Goal: find which of 12 crystals of two elements has a density of 5.26 g/cm³, within 0.20 g/cm³. The density is calculated for one candidate at a time with PBE in VASP. The table gives the mean atomic mass of each candidate, known in advance.

| candidate | mean atomic mass (u) |
|---|---|
| Si5As3 (P-3m1) | 45.6 |
| RbNa2 (R-3m) | 43.8 |
| TiB2 (rutile) | 23.2 |
| MgAs3 (Cu3Au type) | 62.3 |
| BBi3 (P6_3/mmc) | 159.4 |
| GaCd (rock salt) | 91.1 |
| La2S (antifluorite) | 103.3 |
| NaTi3 (Cu3Au type) | 41.6 |
| AlIn2 (I4/mcm) | 85.5 |
| PbI3 (P6/mmm) | 147.0 |
| Ta3I2 (R-3c) | 159.3 |
| GdO (zinc blende) | 86.6 |

For crystals of two elements, earlier calculations found a higher density mostly where the mean atomic mass is higher. The next candidate is picked on that basis. The first candidate is GdO. Its density comes out as 7.34 g/cm³. The value lies above the target. A lower mean atomic mass is called for, and Si5As3, at 45.6 u, gives 3.10 g/cm³. The last two results give a linear estimate of about 66.5 u for the mean atomic mass. Among the remaining crystals MgAs3 is closest, at 62.3 u. It gives 5.30 g/cm³. That matches the target of 5.26 g/cm³ within the tolerance. Search done after three runs.